Among 10 films that contain silicon, we look for an ionisation energy of 6.167 eV, within 0.200 eV. Calculations with HSE06 in VASP 6.6.1 handle one candidate at a time. The crystal structures were relaxed beforehand with PBEsol.

The following table shows the band gap of each candidate. These values come from earlier calculations.

```
candidate            crystal structure                               film  band gap (eV)
SiGe4Sn(010)                      Imm2                    8.2 Å, H-capped          1.509
SiGe3(10-10)                    P6_3mc                   13.7 Å, H-capped          1.345
ZrSiC2(11-20)                      R3m                              8.2 Å          1.422
SiGe2Br(001)                         –  10 Å, H-capped, Br at the surface          1.417
Si3N4(0001)                     P6_3/m                              7.3 Å          3.215
Si3GeSn2(100)                     Imm2                    8.2 Å, H-capped          1.567
Mg5Si5Bi2As8(11-20)                  –            10 Å, Bi at the surface          0.729
SiO2(110)                            –             11 Å, O at the surface          5.460
CaMgSi(001)                       Pnma                              8.2 Å          0.507
LaTaSi2O8(100)                   I-4m2                             10.3 Å          4.594
```

The choice of candidates draws on a trend seen in films that contain silicon. There, a larger band gap mostly goes with a higher ionisation energy.

1. We start with SiGe4Sn(010). The calculation gives 4.751 eV.
2. The result falls short. We turn to a crystal with a larger band gap: Si3N4(0001), at 3.215 eV. Its result is 6.635 eV.
3. This is above the target. A candidate with a smaller band gap should help, and Si3GeSn2(100) has one, at 1.567 eV. Its result is 4.880 eV.

Here the search comes to an end. The results and the guiding rule suggest that the band gap of the wanted crystal lies between 1.567 eV and 3.215 eV. Every untried candidate lies outside that range. The best result, 6.635 eV, belonged to Si3N4(0001). That closes the search after three runs.